We want the pressure at which Li2NbBiO6 (R-3) has a change in volume per atom of -2.27 %, within 0.30 %. To find it, runs are made with PET-OMat-S in UPET. Calculations can be run only at the following settings: 2, 4, 6 and 8 GPa.

Starting at 6 GPa, we obtain -4.58 %.

That is too low, and one run does not show which way to go, so a second run is made at 8 GPa. It gives -5.81 %.

A straight line through the last two runs reaches the target at about 2.2 GPa. The nearest available setting is 2 GPa, which gives -1.64 %.

As the target lies between the results for 2 GPa and 6 GPa, a run at 4 GPa, between them, comes next. It gives -3.16 %.

Since 2 GPa and 4 GPa are adjacent settings whose results lie on opposite sides of -2.27 %, and neither is close enough, no setting satisfies the tolerance. The best available is 2 GPa, which gives -1.64 %. Linear interpolation suggests the target would lie at about 2.8 GPa.